The goal is a crystal with an ionisation energy of 3.6 eV. A deviation of up to 0.1 eV is accepted. There are 10 films that contain aluminium to choose from. We calculate them one by one with PBE in VASP. The band gap of each candidate is known from earlier calculations. The values are listed below.

| candidate | crystal structure | film | band gap (eV) |
|---|---|---|---|
| Al2In3SbAs4(11-20) | R3m | 6.5 Å | 0.4 |
| LiAlS2(11-20) | R3m | 9.5 Å | 2.1 |
| BaAl2Si2(010) | Pnma | 4.3 Å | 0.4 |
| AlCuS2(110) | I-42d | 9.4 Å | 1.5 |
| InAlN2(100) | Pna2_1 | 11.5 Å | 0.9 |
| Sc3AlN4(010) | C2/m | 4.7 Å | 0.5 |
| AlGaIn3As3N2(010) | Cm | 3.9 Å | 1.7 |
| Al2CO(11-20) | P-6m2 | 8.7 Å | 2.2 |
| Al4GaAs4P(11-20) | R3m | 8.0 Å | 1.2 |
| AlGaPN(11-20) | R3m | 7.0 Å | 0.7 |

Earlier results for films that contain aluminium show that those with a larger band gap mostly have a higher ionisation energy. This guides the choice of candidate.

1. First comes InAlN2(100). Its result is 5.2 eV.
2. This lies above the target. We therefore try BaAl2Si2(010), whose band gap is smaller, at 0.4 eV. Its result is 3.6 eV.

This is the crystal that was sought.